The aim here is to find the strain along [001] under uniaxial stress at which NiPdSi2 (P2_1) has a mean nearest-neighbour distance of 2.407 Å, within 0.001 Å, using PBEsol calculations in VASP 6.6.1. The permitted settings are fixed at -2.25, -1.5, -0.75 and 0 %, and no other values can be requested.

At 0 %, the initial run yields 2.402 Å.

With the first run at the limit of the range giving too low a value, the remaining settings all lie on one side of it. Of these, -0.75 % is taken next. The result is 2.407 Å.

This meets the target of 2.407 Å within the tolerance, which concludes the search.